A target ionisation energy among films with (001) faces

There are 9 films with (001) faces to choose from. We want an ionisation energy of 6.488 eV, with a tolerance of 0.100 eV. GPAW 26.7.0 computes one candidate at a time with HSE06@PBE. All structures had been relaxed with PBEsol before this step. Each candidate's band gap was calculated before. The values are listed here.

| candidate | crystal structure | film | band gap (eV) |
|---|---|---|---|
| Hf3Ge2O10(001) | – | 8 Å, Ge at the surface | 4.3 |
| SrWO4(001) | I4_1/a | 11.8 Å | 6.3 |
| Si(001) | C2/m | 20.4 Å, H-capped | 1.2 |
| NaBr(001) | rock salt | 11.9 Å | 5.4 |
| SnS2(001) | Fd-3m | 5.2 Å | 2.3 |
| SiGe(001) | C2/m | 20.1 Å, H-capped | 1.4 |
| LiI(001) | – | 15 Å, Li at the surface | 5.2 |
| Zr3Hf2O10(001) | – | 8 Å, Hf at the surface | 5.1 |
| Mg5Zn2O7(001) | C2/m | 13.2 Å | 3.7 |

Earlier results for films with (001) faces show a pattern. Those with a larger band gap mostly have a higher ionisation energy. This guides the choice.

The first candidate is Mg5Zn2O7(001). Its ionisation energy comes out as 5.917 eV. Too low. The next candidate needs a larger band gap. We take Zr3Hf2O10(001), at 5.1 eV. The result is 6.553 eV. This matches the target of 6.488 eV. The crystal sought is found after two runs.